This page follows a search among 11 crystals that contain silver for a minimum direct gap of 1.69 eV, within 0.05 eV. Each candidate gets its own LAK calculation in VASP. We take the structures from an earlier relaxation with PBEsol.

The table lists the mean atomic mass of each candidate, which is already known.

<table>
<tr><th>candidate</th><th>structure</th><th>mean atomic mass (u)</th></tr>
<tr><td>K4AgAuSbP</td><td>Cm</td><td>76.75</td></tr>
<tr><td>LiAgCS3</td><td>Cc</td><td>37.17</td></tr>
<tr><td>CuAgO</td><td>Cmme</td><td>62.47</td></tr>
<tr><td>Nb2AgBiO6</td><td>Pmm2</td><td>59.87</td></tr>
<tr><td>AgAu2N</td><td>P4/mmm</td><td>128.95</td></tr>
<tr><td>AlAgO2</td><td>Pna2_1</td><td>41.71</td></tr>
<tr><td>K4AgAuSbAs</td><td>Cm</td><td>82.24</td></tr>
<tr><td>AgBi2S3Cl</td><td>P2_1/m</td><td>93.92</td></tr>
<tr><td>Li7AgO4</td><td>Cm</td><td>18.37</td></tr>
<tr><td>KAgH2O2</td><td>Pma2</td><td>30.16</td></tr>
<tr><td>InAgSe2</td><td>I-42d</td><td>95.16</td></tr>
</table>

Earlier results for crystals that contain silver suggest a rule of thumb. If the mean atomic mass is higher, the minimum direct gap is mostly smaller, and this steers the search.

First comes InAgSe2, with a result of 0.71 eV. We need a higher result, so we take AlAgO2, with a lower mean atomic mass of 41.71 u. The calculation gives 1.72 eV. This is the crystal we look for, and no further candidates are needed.